The task is to find which of 10 crystals with the spinel structure that contain selenium has a Young's modulus of 29 GPa, within 2 GPa. The Young's modulus is calculated for one candidate at a time with MACE-MPA-0 in MACE.

The candidates and their volume per atom, known from earlier calculations, are as follows.

\begin{tabular}{lr}
\hline
candidate & volume per atom (Å³) \\
\hline
LiTi2Se4 & 22.1 \\
CaY2Se4 & 31.4 \\
CaFe2Se4 & 22.2 \\
Zr2AuSe4 & 25.5 \\
V2ZnSe4 & 21.5 \\
CaNi2Se4 & 22.6 \\
CaMn2Se4 & 25.2 \\
MgCr2Se4 & 22.4 \\
ZnCo2Se4 & 19.1 \\
ZnFe2Se4 & 19.1 \\
\hline
\end{tabular}

The selection relies on a trend seen in earlier results for crystals with the spinel structure that contain selenium: a larger volume per atom mostly accompanies a lower Young's modulus. ZnFe2Se4 is calculated first. Its Young's modulus is 78 GPa. This is above the target, so a crystal with a larger volume per atom is taken next: CaMn2Se4, with a volume per atom of 25.2 Å³. It gives 18 GPa. This is below the target, so a crystal with a smaller volume per atom is taken next: CaNi2Se4, with a volume per atom of 22.6 Å³. It gives 28 GPa. This meets the target within the tolerance, and the crystal sought is thus identified.